For Ti2AlAuO6 (P4/mmm), the pressure is changed until the density comes to 6.33 g/cm³, within 0.02 g/cm³. Method: PBEsol. Program: the unnamed code. Runs are available only at 0, 3, 6, 9 and 12 GPa.

First run: 12 GPa, giving 6.71 g/cm³. Current value: too high. It is known that pressure raises the density. That points to 6 GPa, which gives 6.53 g/cm³. A straight line through the last two runs reaches the target at about -0.7 GPa. The nearest setting available is 0 GPa. It gives 6.34 g/cm³. That is close enough to 6.33 g/cm³. Search done after three runs.